Here 12 crystals of space group P3m1 are screened for a maximum zone-centre phonon frequency without LO shift of 817.9 cm⁻¹, within 30.0 cm⁻¹. The maximum zone-centre phonon frequency without LO shift of each candidate is computed separately with SevenNet-l3i5 in SevenNet. Earlier calculations provide the volume per atom of the candidates. The following table summarises them.

```json
[
  {"candidate": "CuBiTe2", "volume per atom (Å³)": 33.076},
  {"candidate": "Mg2Mn2Te3Se", "volume per atom (Å³)": 24.765},
  {"candidate": "ZrWC", "volume per atom (Å³)": 14.590},
  {"candidate": "Al7Co4Rh3", "volume per atom (Å³)": 13.889},
  {"candidate": "Ta2WCN2", "volume per atom (Å³)": 10.794},
  {"candidate": "NbVCN", "volume per atom (Å³)": 10.181},
  {"candidate": "MgGeN2", "volume per atom (Å³)": 12.306},
  {"candidate": "GeSn2C5", "volume per atom (Å³)": 12.774},
  {"candidate": "HfVCN", "volume per atom (Å³)": 10.560},
  {"candidate": "Al3CuAg", "volume per atom (Å³)": 16.715},
  {"candidate": "NbMoN2", "volume per atom (Å³)": 10.693},
  {"candidate": "InAuPdSn", "volume per atom (Å³)": 22.082}
]
```

For crystals of space group P3m1, earlier results link volume per atom and maximum zone-centre phonon frequency without LO shift. Those with a larger volume per atom mostly have a lower maximum zone-centre phonon frequency without LO shift. This relation guides the choice.

The first candidate, CuBiTe2, gives 175.8 cm⁻¹.

A result that is too low calls for a smaller volume per atom. The candidate Al3CuAg has 16.715 Å³. It yields 266.3 cm⁻¹.

Since the result is too low, NbVCN is chosen next for its smaller volume per atom of 10.181 Å³. It yields 810.1 cm⁻¹.

The result meets the target of 817.9 cm⁻¹ within the tolerance. This crystal is the one sought, and the search ends after three runs.